Target for HfSe2 (CdI2 type): a density of 7.850 g/cm³, within 0.010 g/cm³. I vary the biaxial strain in the (0001) plane and calculate each setting with PBE+D3(BJ) in VASP. The settings available to me are -1.5, -1, -0.5 and 0 %, and no others.

At 0 % the first run gives 7.689 g/cm³.

The last result is too low, and stretching a crystal usually lowers its density. I therefore chose -1 % as the next setting. Result: 7.816 g/cm³.

A straight line through the last two runs reaches the target at about -1.27 %. The nearest available setting is -1.5 %, which gives 7.882 g/cm³.

I end the search without a match. 7.850 g/cm³ lies between the results for -1.5 % and -1 %, which are neighbours, yet both miss by more than the tolerance. -1.5 % comes nearest with 7.882 g/cm³. Interpolating linearly between them, I would expect 7.850 g/cm³ at about -1.26 %.